**The transverse speed of sound of crystals of four elements: finding a suitable crystal**

Our task is to find, among 16 crystals of four elements, a crystal whose transverse speed of sound equals 3.384 km/s within 0.080 km/s. Calculations with vdW-DF-cx in SIESTA are carried out for one candidate at a time.

We begin from the values of volume per atom found in earlier calculations, which are given for each candidate in the table.

```
candidate,volume per atom (Å³)
MgCdGe2P4 (I-4),22.86
Li2BiSbO6 (R3),12.26
LiMgPtSn (F-43m),17.06
CdHgSeS (P3m1),26.72
BaSrNb2O6 (Fm-3m),13.43
Rb2NaYF6 (Fm-3m),17.83
Al3CuP2Te2 (P-4m2),24.18
LiZrAlPd (F-43m),15.91
Sc2AlGaN4 (P4/mmm),10.36
LiYAgP2 (Pmmm),17.24
TiPbSO2 (P4/mmm),15.24
AlHgSbSe (R3m),29.53
Sc2GaInSe6 (R3),24.09
Cu2ZnSnS4 (I-42m),19.93
LiMgPdSn (F-43m),17.15
Li2TaSbO6 (R3),10.71
```

The choice is guided by a tendency seen in earlier results for crystals of four elements: a larger volume per atom mostly goes with a lower transverse speed of sound. The search starts at Cu2ZnSnS4, whose calculated transverse speed of sound is 2.504 km/s. This is too low, so a crystal with a smaller volume per atom is taken next: LiZrAlPd, with a volume per atom of 15.91 Å³. It gives 3.429 km/s. This crystal is therefore the one sought, and the search ends here.